# Hf2Ti3CN4 (C2/m): finding the biaxial strain in the (100) plane that gives the wanted density

At which biaxial strain in the (100) plane does the density of Hf2Ti3CN4 (C2/m) come to 8.585 g/cm³, within 0.020 g/cm³? We run PET-OMat-S calculations in UPET 0.3.1 to find out. At present the workflow accepts just the settings 0, +1, +2 and +3 %.

Our first run uses 0 % and returns 8.825 g/cm³. The result so far is too high. Since stretching a crystal usually lowers its density, the search moves to +2 %, which gives 8.576 g/cm³. The result matches 8.585 g/cm³ within the tolerance, and the search stops after two runs.